Using PBE in ABINIT 10.8.3, I looked for the pressure at which the density of MgAlInO4 (R3m) equals 4.87 g/cm³ to within 0.01 g/cm³. The settings available to me were limited to 0, 1.5, 3 and 4.5 GPa.

The first calculation, at 0 GPa, comes out at 4.74 g/cm³. So far the value was too low. It is well established that pressure raises the density, so the next setting to try was 3 GPa, and it gave 4.83 g/cm³. Drawing a straight line through the last two results, I expect the target near 4.3 GPa. I ran the closest available setting, 4.5 GPa, and got 4.87 g/cm³. This is within the tolerance, so the search is over.